Which of the crystals of space group P4/mmm has the wanted lattice parameter a

Which of 10 crystals of space group P4/mmm reaches a lattice parameter a of 4.08 Å, within 0.01 Å? AM05+U calculations in VASP 6.6.1 test one candidate at a time. Known mean atomic mass of the candidates:

| candidate | mean atomic mass (u) |
|---|---|
| ZrTiPb2O6 | 64.9 |
| Ba2TiSnO6 | 53.7 |
| Sr2TiSnO6 | 43.8 |
| MgZnO2 | 30.4 |
| Ca2TiSnO6 | 34.3 |
| Ca2ZrTiO6 | 31.5 |
| Sr2ZrTiO6 | 41.0 |
| Mg2ZrTiO6 | 28.4 |
| WMoO6 | 47.0 |
| TiGe2SnO6 | 40.8 |

The choice is guided by earlier results for crystals of space group P4/mmm: a higher mean atomic mass has mostly come with a larger lattice parameter a.

1. First candidate: Sr2TiSnO6, with a lattice parameter a of 4.01 Å.
2. Since the result falls short of the target, the next candidate is chosen with a higher mean atomic mass. This is WMoO6, with a mean atomic mass of 47.0 u, and its calculation yields 3.80 Å.
3. Moving away from the target, WMoO6 shows that mean atomic mass is not the only factor. The search goes on. To go up, the next choice is Ba2TiSnO6, whose mean atomic mass of 53.7 u is higher. It gives 4.08 Å.

That matches the target of 4.08 Å, so this is the crystal sought, found after three runs.